The question is at which thickness of a film with (010) faces the work function of Al3Ag (R-3m) reaches 3.89 eV, within 0.02 eV. Calculations with vdW-DF-C09 in SIESTA answer it. Geometries come from a separate, earlier relaxation with PBEsol. Calculations are available only at 4.3, 5.8, 7.2 and 8.7 Å, so the answer must be chosen from these settings.

In the first run, at 4.3 Å, the value obtained is 4.25 eV. A value above the target at the extreme first setting leaves only the settings on one side. Of these, 7.2 Å comes next and yields 3.97 eV. Still short of the target, the search continues in the same direction at 8.7 Å, which yields 3.89 eV. The result is within the tolerance, which ends the search after three runs.